Which of 10 crystals that contain molybdenum has a density of 10.0 g/cm³, within 0.2 g/cm³? The density is calculated with PBE in the unnamed code, one candidate at a time.

Each candidate is listed with its mean atomic mass, which is known beforehand.

| candidate | mean atomic mass (u) |
|---|---|
| NiPdIrWMo (I4mm) | 127 |
| Mo3Te (Cu3Au type) | 104 |
| MoS2 (Cmcm) | 53 |
| TaMo2C3 (P4mm) | 68 |
| BeMo (NiAs type) | 52 |
| W3MoGe8 (P4/mmm) | 102 |
| TlMo (P4/mmm) | 150 |
| Mo2Si (I4_1/amd) | 73 |
| SrMo (P4/mmm) | 92 |
| MoSe (NiAs type) | 87 |

The choice is guided by earlier results for crystals that contain molybdenum, in which the density is mostly higher where the mean atomic mass is higher.

1. For TlMo, the first candidate, a density of 12.8 g/cm³ is calculated.
2. Too high a value calls for a lower mean atomic mass, and NiPdIrWMo, with 127 u, is calculated next, yielding 14.5 g/cm³.
3. Contrary to the rule of thumb, the result for NiPdIrWMo moved away from the target. The mean atomic mass is therefore not a sufficient guide, and the search is continued. As the value lies above the target, Mo2Si is selected, having a lower mean atomic mass of 73 u. It gives 8.0 g/cm³.
4. A straight line through the last two results puts the target at a mean atomic mass of about 90 u. Of the candidates left, SrMo comes nearest, at 92 u. It gives 6.6 g/cm³.
5. The result for SrMo moved away from the target, contrary to the rule of thumb, so the mean atomic mass is evidently not the only factor. The search is continued. Since the result is too low, a higher mean atomic mass is required. The candidate Mo3Te (104 u) gives 10.1 g/cm³.

This crystal is accordingly taken as the one that was looked for, and no further crystals are examined.